# AlGa2As2P (Imm2): finding the biaxial strain in the (010) plane that gives a target volume per atom

The aim was a volume per atom of 22.2 Å³ for AlGa2As2P (Imm2), within 0.1 Å³, by varying the biaxial strain in the (010) plane. Calculations used GFN1-xTB in tblite. Only -3, -2, -1 and 0 % are available as settings for the runs.

A first calculation at 0 % yields 22.8 Å³.

It is known that stretching a crystal usually gives it more volume. The result so far was too high, so the next setting was −1 %. This gave 22.5 Å³.

A straight line through the last two runs points to about −2.0 %. The run at −2 %, the nearest setting, gives 22.2 Å³.

The search stops here, since the result matches 22.2 Å³ within the tolerance.